The problem is to find the share of Pb replaced by Sn at which the volume per atom of LaPb3 (Cu3Au type) reaches 29.89 Å³, within 0.10 Å³. Calculations with PBE in VASP 6.6.1 are used to answer it. The admissible settings for a run are 0, 33.3, 66.7 and 100 %. No other values can be treated.

At 0 %, the initial run gives 30.80 Å³. The first run was made at the extreme setting, and the value obtained is too high. Only settings on one side remain, so 33.3 % is taken next. It gives 29.91 Å³. The result is within the tolerance, so the target of 29.89 Å³ is met and no further runs are needed.